# Screening crystals that contain scandium by their mean nearest-neighbour distance

Our goal is a mean nearest-neighbour distance of 2.457 Å, within 0.030 Å, and the candidates are 10 crystals that contain scandium. Each is calculated separately with MACE-MPA-0 using MACE. Each candidate's mean atomic mass, known beforehand, appears in the table that follows.

| candidate | mean atomic mass (u) |
|---|---|
| Y2ScInN4 (R3m) | 49.20 |
| Sc2AsO (R-3m) | 45.21 |
| ScBiO3 (Cm) | 60.39 |
| ScIn2Cu3O6 (C2/m) | 46.77 |
| Sc4Sb2O (I4/mmm) | 62.76 |
| Sc2AgSn (F-43m) | 79.12 |
| Sc2Ga4FeGe2 (I4/mmm) | 63.32 |
| ScInN2 (C2/m) | 46.95 |
| Sc2Zr2GaIn (P-6m2) | 76.15 |
| Lu2ScInN4 (I-4m2) | 70.72 |

In earlier results for crystals that contain scandium, a higher mean atomic mass has mostly been accompanied by a larger mean nearest-neighbour distance. We use this trend to decide which of the candidates to examine. We start with Sc2Zr2GaIn, for which the calculation gives 2.914 Å. Being above the target, the result points toward a lower mean atomic mass, so we calculate ScBiO3 (60.39 u) and find 2.145 Å. From the last two points, a straight line reaches the target at a mean atomic mass of about 66.78 u. We therefore calculate Sc2Ga4FeGe2, whose mean atomic mass of 63.32 u is closest, and obtain 2.571 Å. The linear estimate based on the two most recent results is a mean atomic mass of about 62.54 u. Sc4Sb2O comes closest among the remaining crystals, at 62.76 u, and gives 2.477 Å. With that, the search is over, since this crystal matches the target within the tolerance after four runs.